At which pressure does the lattice parameter a of ZrTaSiGe (Pmmm) reach 3.701 Å, within 0.004 Å? To answer this, we ran PET-MAD-S 1.6 calculations in UPET. Runs exist for 0, 4, 8 and 12 GPa and for no other settings.

The first run, at 8 GPa, gives 3.674 Å. So far the result is too low. We know that pressure usually shortens the lattice parameters, so the search moves to 0 GPa. That run gives 3.728 Å.

From the last two runs, a linear estimate gives roughly 4.0 GPa. The next run is at 4 GPa, the nearest available, and gives 3.700 Å. That result is within the tolerance, which ends the search.